This entry finds the biaxial strain in the (11-20) plane at which the effective electron mass of AlGa2As2P (P3m1) reaches 0.355 mₑ, within 0.010 mₑ. Calculations with LDA in CP2K supply each value. Only the settings -1.5, 0, +0.75 and +1.5 % are available for this search.

A first run at 0 % returns 0.068 mₑ.

Too low so far. Since one run cannot show the direction, the search tries +0.75 % next, which gives 0.064 mₑ.

The direction was wrong. The next run, at -1.5 % on the opposite side, gives 0.358 mₑ.

This lies within the tolerance, so the search stops here.

Interpolation between the runs places exactly 0.355 mₑ at about -1.484 %.